Among 10 crystals of space group P4/mmm that contain silicon, a crystal with an elastic constant C13 of 116 GPa, to within 4 GPa, was sought. Candidates were calculated one after another with r2SCAN, using VASP 6.6.1.

Previously calculated values of the volume per atom for the candidates were as follows.

\begin{tabular}{lr}
\hline
candidate & volume per atom (Å³) \\
\hline
ZrTaSi2 & 18.127 \\
Sr6SiGeO2 & 25.708 \\
ZrSiCN & 11.232 \\
NiSi & 10.930 \\
Ca6SiGeO2 & 20.909 \\
HfTaSi2 & 17.862 \\
Ba6SiGeO2 & 30.919 \\
TiTaSi2 & 16.703 \\
TiNbSi2 & 16.786 \\
TaNbSi2 & 16.907 \\
\hline
\end{tabular}

Among crystals of space group P4/mmm that contain silicon, a larger volume per atom had been found mostly to go with a lower elastic constant C13 in earlier results. The search made use of this trend.

1. Starting with NiSi, the calculation gave 173 GPa.
2. The value lay above the target, so the search moved to a larger volume per atom. For ZrTaSi2, with 18.127 Å³, the calculation gave 45 GPa.
3. Being too low, the result led to the choice of ZrSiCN, a crystal with a smaller volume per atom of 11.232 Å³, which yielded 85 GPa.

After three runs, the search was closed without a result. The rule that guided it, applied to the values already obtained, called for a volume per atom between 10.930 Å³ and 11.232 Å³. No candidate that remained untried fell within these bounds, and the nearest value found was 85 GPa, for ZrSiCN.